At which strain along [100] under uniaxial stress does the maximum zone-centre phonon frequency without LO shift of Zr2CN (P4/mmm) come to 486.01 cm⁻¹, within 0.50 cm⁻¹? Calculations with PET-MAD-S 1.6, run in UPET 0.3.1, are used to answer this. Calculations are possible at 0, +0.75, +1.5 and +2.25 % and at no other setting.

The search begins at 0 %, which gives 476.18 cm⁻¹. An extreme setting was used first and produced a result below the target. Only one side of the range is left to search. +0.75 % gave 479.20 cm⁻¹. The last two runs, joined by a straight line, point to about +2.44 %. At +2.25 %, the nearest available, 485.85 cm⁻¹ is obtained. The target is reached within the tolerance, and the search is stopped.